At which biaxial strain in the (11-20) plane does Ti2Al3C4 (P6_3/mmc) reach a density of 3.859 g/cm³, within 0.006 g/cm³? We settle this with PET-MAD-S 1.6 calculations done in UPET 0.3.1. The setup allows runs at -0.5, 0, +0.5 and +1 % only, and nothing in between.

A first run at +1 % yields 3.787 g/cm³. Our current value was too low. Physics helps here: stretching a crystal usually lowers its density. That fixes the side of the next setting, +0.5 %, and the run there gave 3.816 g/cm³. The last step went the right way but not far enough, so the next run is at 0 %, further on. It gives 3.846 g/cm³. We are closer but not there yet, so we continued in the same direction to −0.5 %. It gives 3.875 g/cm³. We stopped here with no setting inside the tolerance. The results for −0.5 % and 0 %, two neighbouring settings, lie on either side of 3.859 g/cm³. The closest is 0 % with 3.846 g/cm³, and a straight line between the two points reaches the target near −0.22 %.